Among crystals that contain zirconium, one crystal with the wanted mean nearest-neighbour distance

One at a time, 9 crystals that contain zirconium are examined with PET-OMat-S in UPET to find a crystal whose mean nearest-neighbour distance comes to 2.0022 Å, within 0.0200 Å. The candidates are listed below together with their mean atomic mass, which is known beforehand.

| candidate | mean atomic mass (u) |
|---|---|
| ZrSi7Ge3C5 (Pm) | 35 |
| ZrNi6Si6 (P6/mmm) | 47 |
| ZrWSn2Se4S4 (P2) | 80 |
| ZrTaCoSi2 (I-4m2) | 77 |
| ZrMnO3 (R-3) | 39 |
| ZrTiVN3 (P3m1) | 39 |
| Zr5C2N3 (P-6m2) | 52 |
| ZrHf2Al (Pmm2) | 119 |
| Zr2Ta3NbN3 (Cm) | 96 |

Previous results for crystals that contain zirconium reveal that the mean atomic mass and the mean nearest-neighbour distance tend to rise together, those with a higher mean atomic mass mostly having a larger mean nearest-neighbour distance. This helps to narrow the search.

Beginning with ZrTaCoSi2, the mean nearest-neighbour distance is found to be 2.4999 Å.

The result exceeds the target, and the search turns to a lower mean atomic mass. The choice is ZrSi7Ge3C5, at 35 u, which yields 2.0109 Å.

This crystal is therefore the one sought, and the search ends here.